## Finding a target shear modulus among crystals that contain indium

I looked for a crystal with a shear modulus of 47.57 GPa, within 3.00 GPa, among 12 crystals that contain indium, working through them one at a time with PET-MAD-S 1.6 in UPET. Earlier calculations give the formation energy for every candidate, and I have collected these in the following table.

| candidate | structure | formation energy (eV/atom) |
|---|---|---|
| ScGa4In3N8 | P1 | −0.5608 |
| In4Sb3P | Cm | −0.2411 |
| Al2In4AsP5 | Pmm2 | −0.4693 |
| YScIn2N4 | Pmm2 | −1.0126 |
| In2CuAsS2 | I-4m2 | −0.5392 |
| In3AsP2 | Imm2 | −0.3755 |
| InCu2Au2Sn | I4mm | −0.0865 |
| Al2In4As3N3 | P3m1 | −0.2026 |
| In2CuAg | Pmm2 | 0.0794 |
| InBN2 | P-4m2 | −0.0877 |
| BaIn3 | Cu3Au type | −0.3642 |
| In4SbAsP2 | Cm | −0.3038 |

In earlier results for crystals that contain indium, the ones with a higher formation energy mostly have a lower shear modulus, so I picked candidates with that in mind.

My first choice was InBN2, and its shear modulus turned out to be 100.56 GPa. That is too high, so next I took a crystal with a higher formation energy: In2CuAg, whose formation energy is 0.0794 eV/atom. It gave 20.13 GPa. A linear estimate from the last two results gives a formation energy of roughly 0.0224 eV/atom, so I took InCu2Au2Sn, the nearest of those left at −0.0865 eV/atom, and got 22.67 GPa. No match turned up. Based on the rule behind the search and on what we have so far, the formation energy of the crystal we are after ought to lie between −0.0877 eV/atom and −0.0865 eV/atom. The untried candidates all fall outside that range, so the search stops here, with InCu2Au2Sn at 22.67 GPa as the closest result.